Screening of crystals of space group Fmmm for a given maximum zone-centre phonon frequency without LO shift

Candidates are taken from 13 crystals of space group Fmmm and calculated one by one with VASP at the PBEsol level, until one has a maximum zone-centre phonon frequency without LO shift within 10.00 cm⁻¹ of 258.90 cm⁻¹.

The candidates and their known mean atomic mass:

```
candidate	mean atomic mass (u)
W2MoSi6	70.2
TaMo2	124.3
CoNiB	42.8
Rb2Pt3S4	98.3
Ta2W	181.9
CoMo2	83.6
GaInTeSe	97.8
TiTa2Al9	54.4
Re2W	185.4
Mn2Co	56.3
ScCoSn	74.2
NbMo2	94.9
SiGe	50.4
```

In earlier results for crystals of space group Fmmm, mean atomic mass and maximum zone-centre phonon frequency without LO shift mostly move in opposite directions: a higher mean atomic mass means a lower maximum zone-centre phonon frequency without LO shift. This informs which candidate is tried.

The first candidate is NbMo2. Its maximum zone-centre phonon frequency without LO shift is 239.09 cm⁻¹. Too low. Next candidate with a lower mean atomic mass: CoMo2 (83.6 u), result 265.17 cm⁻¹. This crystal fits the search, which ends after two runs.